This page tracks a search for the biaxial strain in the (001) plane that brings the density of ZrHfO4 (Pc) to 8.317 g/cm³ within 0.008 g/cm³, with each run done in UPET 0.3.1 at the PET-MAD-S 1.6 level. Only the settings -1.5, -1, -0.5 and 0 % are available for runs, so the search is limited to these.

A first run at 0 % comes out at 8.207 g/cm³. Our current value is too low. Physics points the way here: stretching a crystal usually lowers its density. Following that, we moved to -1 % and obtained 8.320 g/cm³. That is close enough to the target of 8.317 g/cm³, and no further runs are needed. An interpolation between the runs places the exact value of 8.317 g/cm³ at about -0.973 %.